This section looks for the strain along [001] under uniaxial stress at which AgMo (Cmmm) has a mean nearest-neighbour distance of 2.6589 Å. A deviation of 0.0005 Å is allowed. The calculations use PBE in ABINIT. We were limited to runs at -1, 0, +1 and +2 %.

A first run is made at 0 %. It gives 2.6646 Å. The result is above the target. With only one run, the direction is not yet known. A second run at +1 % gives 2.6612 Å. Following a straight line through the last two points, the target lies near +1.7 %. The next run is therefore at +2 %. It gives 2.6587 Å. This result is within the tolerance of the target. The search ends here.